Among 15 point defects in crystals that contain selenium, we want one whose change in volume per atom comes to -1.67 %, within 0.20 %. The calculations use PBE+D3(BJ) in VASP, one candidate at a time.

Here is the distance to the site's neighbours for each candidate, as found in earlier calculations:

```
candidate    crystal structure                                                                defect  mean distance to neighbours (Å)
TaNbTe2Se2               P-6m2                                                              11.1% In                             2.77
ZrHf3Se8                 P-3m1                                                               4.17% I                             2.98
ZrSnSe2S2                 P2/m                                                               12.5% P                             2.61
ScSbTe2Se                  R3m                                            Bi-doped, cell of 35 atoms                             3.01
Pt4Te3Se3S2               P3m1                                                              16.7% Cl                             2.65
Ga2TeSe                    R3m  Cl-doped, −0.5% biaxial strain in the (0001) plane, cell of 28 atoms                             2.62
HfTi4Se7S3                P3m1                                                               16.7% P                             2.46
PtSnSeS3                  P3m1  Bi-doped, −0.8% biaxial strain in the (0001) plane, cell of 24 atoms                             3.06
ZrSnSe3S                  P3m1                                            Br-doped, cell of 24 atoms                             2.82
NbWSe2S2                    Pm                                                                25% As                             2.56
Zr2Hf2Se5S3               P3m1                                                              6.67% Cl                             2.69
W2Mo2Se5S3                P3m1                                             V-doped, cell of 36 atoms                             2.47
GaInSe2                  P-3m1  Zn-doped, −1.2% biaxial strain in the (0001) plane, cell of 32 atoms                             2.50
HfSn2SeS5                 P3m1                                                                20% Sb                             3.04
WMoSeS3                     Cm                                                              16.7% Sb                             2.83
```

Earlier results for point defects in crystals that contain selenium show that those with a larger distance to the site's neighbours mostly have a larger change in volume per atom. We use this to guide our choice.

First we calculate Br-doped ZrSnSe3S and get a change in volume per atom of 0.89 %. We are above the target, which points to a smaller distance to the site's neighbours. The next candidate is Zn-doped GaInSe2, with a distance to the site's neighbours of 2.50 Å, and it gives -1.92 %. Following a straight line through the two latest results, we want a distance to the site's neighbours near 2.53 Å. NbWSe2S2 with 25% As, with 2.56 Å, is the closest one left. It gives -1.59 %. So this is the crystal we were looking for, and the search stops here after three runs.